We determine the pressure at which the change in volume per atom of LaLuAl2O6 (P4/mmm) reaches −4.092 % to within 0.100 %, using r2SCAN calculations performed with VASP. Runs could be performed exclusively at 2.5, 5, 7.5 and 10 GPa, and no intermediate settings were considered.

We begin at 2.5 GPa, which gives −1.097 %. A result that is too high at the outermost setting leaves only one direction open. The subsequent run therefore used 7.5 GPa, for which the value was −3.134 %. A linear estimate based on the last two runs places the target near 9.9 GPa. The closest available setting is 10 GPa, which yields −4.080 %. This value lies within the tolerance, and the search therefore ends after three runs.